In this protocol the Young's modulus of 11 crystals of space group P-43m that contain oxygen is calculated one crystal after the other with MACE-MPA-0 in MACE 0.3.16 until one of them reaches 91 GPa within 3 GPa.

Values of the volume per atom from earlier calculations are available for all candidates and are listed below.

| candidate | volume per atom (Å³) |
|---|---|
| ZnCd3O4 | 15.70 |
| Zn3CdO4 | 13.45 |
| LaZn3O4 | 14.87 |
| Ca3ZnO4 | 16.70 |
| Zr4H7O | 9.59 |
| La4MgP4O | 24.78 |
| Zr3GeO8 | 11.24 |
| Ag4SO | 22.55 |
| Y4MgP4O | 21.67 |
| MgCu3O4 | 11.89 |
| Mg3CdO4 | 13.30 |

The choice of candidate follows a trend seen in earlier results for crystals of space group P-43m that contain oxygen: where the volume per atom is larger, the Young's modulus is mostly lower.

The calculation for Ag4SO, the first candidate, yields 15 GPa. To raise the value toward the target, a crystal with a smaller volume per atom is chosen next: ZnCd3O4, at 15.70 Å³, which gives 59 GPa. From the last two results on a straight line, the target lies at about 10.72 Å³ in volume per atom. The run on Zr3GeO8 (11.24 Å³) gives 219 GPa. The straight line through the last two results hits the target near 14.81 Å³ in volume per atom. Of the crystals left, LaZn3O4 is nearest, with 14.87 Å³. It comes out at 50 GPa. By a straight line through the last two results, the target lies near a volume per atom of 13.99 Å³. Zn3CdO4 comes closest among the rest (13.45 Å³) and gives 90 GPa. With this value inside the tolerance, the crystal sought has been found, and the search ends after five runs.